A prescribed band gap for YScGaN3 (P3m1) and the biaxial strain in the (0001) plane required to reach it

It is asked at which biaxial strain in the (0001) plane the band gap of YScGaN3 (P3m1) reaches 0.73 eV, within 0.01 eV. The question is answered by calculations with PBEsol in CP2K. The settings open to calculation are restricted to -3.6, -2.4, -1.2 and 0 %.

The search is begun at -1.2 %, where 0.69 eV is obtained. Because the value is too low and the direction of the required change is not yet known, a second calculation is performed at 0 %. The result is 0.73 eV. The tolerance is thereby met, and no further runs are needed.